# Finding the crystal among crystals of space group I-4 with the wanted minimum direct gap

The aim here is to find, among 10 crystals of space group I-4, one with a minimum direct gap of 1.1 eV to within 0.2 eV. Each candidate gets its own HSEsol calculation in VASP, one after the other. Before these calculations, we relaxed all structures with PBEsol. The mean atomic mass is already known for every candidate and is listed below.

\begin{tabular}{lr}
\hline
candidate & mean atomic mass (u) \\
\hline
Tl2CdTe4 & 147.4 \\
Si9Ge & 32.5 \\
MgCu2SnS4 & 49.8 \\
GaInCu2S4 & 55.0 \\
AlPS4 & 31.0 \\
Al2AsPO8 & 24.0 \\
GaCuI4 & 106.8 \\
GaInCu2Te4 & 102.8 \\
Cu2ZnSnS4 & 54.9 \\
LiSiBO4 & 15.7 \\
\hline
\end{tabular}

In earlier results for crystals of space group I-4, those with a higher mean atomic mass have tended to show a smaller minimum direct gap, and we use that to choose the next candidate.

The search opens with AlPS4. Its minimum direct gap is 3.6 eV. The value is too high, so we went for GaInCu2S4, which has a higher mean atomic mass of 55.0 u. It gives 1.6 eV. That is too high, so we moved to a crystal with a higher mean atomic mass: GaInCu2Te4, at 102.8 u. It gives 1.0 eV. This crystal meets the target of 1.1 eV, which completes the search.